Finding the biaxial strain in the (001) plane at which Ge4SN4O (Cm) reaches a target band gap

The task is to tune the biaxial strain in the (001) plane for Ge4SN4O (Cm) until its band gap is 2.816 eV, give or take 0.009 eV. Each run is an LDA calculation in GPAW 26.7.0. The setting is limited to a fixed set. It can take -3, -2, -1 and 0 %, and nothing in between.

Starting at 0 % gives 2.683 eV. As the first run was made at an end of the range and fell short, there is just one direction left to explore. Trying -2 % gives 2.822 eV. This is within the tolerance. The search ends after two runs.